The task is to find one of 10 films that contain lanthanum whose surface energy is 1.400 J/m², within 0.030 J/m². The surface energy is obtained from calculations with PET-OMat-S+D3(BJ) in UPET, made for a single candidate at a time. Earlier calculations provide the mean nearest-neighbour distance for every candidate, as collected below.

| candidate | crystal structure | film | mean nearest-neighbour distance (Å) |
|---|---|---|---|
| Na2LaLuS4(010) | C2/m | 6.1 Å | 2.68 |
| LaCl3(0001) | P6_3/m | 8.7 Å | 2.80 |
| NaLaTe2(10-10) | R-3m | 7.9 Å | 3.06 |
| LaAsTe(010) | Pnma | 6.2 Å | 2.91 |
| LaGdO3(11-20) | P3m1 | 7.6 Å | 2.25 |
| LaScO3(001) | Pnma | 5.6 Å | 2.10 |
| LaLuO3(11-20) | P3m1 | 7.5 Å | 2.18 |
| LaAlO3(100) | I4/mcm | 5.4 Å | 1.95 |
| LaZnSbO(100) | P4/nmm | 4.2 Å | 2.44 |
| La2ZnP2Te(11-20) | P-6m2 | 4.6 Å | 2.54 |

Earlier results for films that contain lanthanum show that those with a larger mean nearest-neighbour distance mostly have a lower surface energy. This guides the choice among the candidates. The search starts with LaCl3(0001), and the result is 0.461 J/m². This is too low, so a crystal with a smaller mean nearest-neighbour distance comes next: LaAlO3(100), whose mean nearest-neighbour distance is 1.95 Å. It gives 1.486 J/m². A linear estimate through the last two points gives a mean nearest-neighbour distance of about 2.02 Å for the target. The remaining candidate closest to this is LaScO3(001), with 2.10 Å, and the calculation gives 1.409 J/m². The value lies within the tolerance, so this is the crystal the search was meant to find.